### The biaxial strain in the (001) plane at which YSc3Al2N6 (C2) reaches a target strain normal to the plane

The aim of this experiment is to find the biaxial strain in the (001) plane at which YSc3Al2N6 (C2) has a strain normal to the plane of -0.4 %, with a tolerance of 0.1 %. The runs use MACE-MPA-0 in MACE. Calculations are available only at the following settings: -2, -1, +1 and +2 %.

The first run, at -2 %, gives 0.9 %. The value so far is too high. Since a crystal that is stretched in a plane usually gets thinner across it, the next run moves to +1 %, which gives -0.4 %. With this the target of -0.4 % is met within the tolerance, and the search is complete.